**The pressure that gives Ti2PN (P4/mmm) a chosen lattice parameter c**

The task is to find a pressure for Ti2PN (P4/mmm). At that pressure, the lattice parameter c should be 4.623 Å, within 0.004 Å. Calculations with MACE-MPA-0 in MACE 0.3.16 answer this. The settings at which a calculation may be performed are restricted to 0, 3, 6, 9 and 12 GPa.

The first result is 4.566 Å. It comes from the run at 12 GPa. So far the result was too low. It is known that pressure usually shortens the lattice parameters. That pointed to 9 GPa as the next setting. The run gave 4.585 Å. A linear estimate from the last two runs points to about 3.0 GPa. The run at 3 GPa is the nearest possible. Its value is 4.623 Å. The value is close enough to the target. No further runs are needed.